To find a crystal among 14 crystals that contain selenium whose band gap equals 4.785 eV within 0.200 eV, we calculated the band gap candidate by candidate using TASK in GPAW 26.7.0. The crystal structures used in these calculations had been relaxed beforehand with r2SCAN.

As a guide to the search, the table below lists the mean atomic mass of each candidate, which is already known.

| candidate | structure | mean atomic mass (u) |
|---|---|---|
| MgZn3SeS3 | Pm | 49 |
| Zn2CdTeSe2 | P3m1 | 88 |
| Ge2Sn2TeSe3 | P4/mmm | 93 |
| ZnSe | P4_2/mnm | 72 |
| K2Se | antifluorite | 52 |
| Tl3AsSe3 | R3m | 132 |
| Be2SeS | P-4m2 | 32 |
| Ca2SeS | P-4m2 | 48 |
| ZrSeO | half-Heusler | 62 |
| Hg4Te3Se | P-4m2 | 158 |
| ZnPbSe2 | Pmn2_1 | 108 |
| Zr3HfSe8 | P-43m | 90 |
| In4Cu2AsPSe4 | C222 | 84 |
| LiAlSe2 | R3m | 48 |

Earlier results for crystals that contain selenium show that those with a higher mean atomic mass mostly have a smaller band gap, and this trend guided the choice among the candidates.

The first candidate, Zn2CdTeSe2, gives a band gap of 1.134 eV.

The value falls short of the target, and we therefore selected Ca2SeS, whose mean atomic mass of 48 u is lower. Its calculation gives 5.165 eV.

A straight line through the last two results puts the target at a mean atomic mass of about 52 u. Of the candidates left, K2Se comes nearest, with 52 u. It gives 4.708 eV.

This crystal is therefore the one sought, and the search ended after three runs.